The band gap of SrSe (rock salt) is to be brought to 2.62 eV, within 0.01 eV, by varying the biaxial strain in the (001) plane. Each run is an r2SCAN calculation in GPAW. Runs are possible only at the following settings: -3, -1.5, 0, +1.5 and +3 %.

First run: 0 %, giving 2.69 eV. Since the value is too high and the direction is not yet known, the next run is at +1.5 %. It gives 2.71 eV.

Wrong direction. Going to the other side, to −3 %, gives 2.55 eV. The last two runs give a linear estimate of about −1.0 %. At −1.5 %, the nearest available setting, the result is 2.62 eV. The target 2.62 eV is met within the tolerance, and the search ends.